Which of 10 single layers has an ionisation energy of 5.78 eV, within 0.06 eV? The ionisation energy is calculated with PBE0@PBE in GPAW, one candidate at a time. The geometries used here had been relaxed with PBEsol.

Previously calculated values of band gap are as follows.

| candidate | band gap (eV) |
|---|---|
| Sr3SO6 | 4.8 |
| AlN | 4.8 |
| PbSe | 2.4 |
| GeBi2Te4 | 1.9 |
| Bi3SbTe6 | 1.9 |
| In12TeSe10S | 3.1 |
| Pb3SO6 | 4.4 |
| Sb2Se3 | 1.9 |
| CdI2 | 4.2 |
| NaAlI4 | 3.4 |

Earlier results for single layers show that a larger band gap mostly comes with a higher ionisation energy. This trend guides the choice of candidates.

First, In12TeSe10S is calculated. Its ionisation energy is 6.71 eV. Too high. Moving to a smaller band gap, the next candidate is Bi3SbTe6 (1.9 eV), with a result of 5.80 eV. This matches the target within the tolerance, so this crystal is the one sought.